The aim is to find the strain along [001] under uniaxial stress at which MoSiGe (I4mm) has a mean nearest-neighbour distance of 2.6279 Å, within 0.0020 Å. The runs use PBEsol in VASP. Calculations are available only at -1.5, -0.75, 0, +0.75 and +1.5 %.

At -0.75 %, the first result is 2.6073 Å. The result so far was too low. Since stretching a crystal usually moves its atoms apart, the next run used +0.75 %. It gave 2.6240 Å. The last run came closer without reaching the target. The search continues to +1.5 %. This yields 2.6282 Å. The value is within the tolerance of the target, so the search stopped.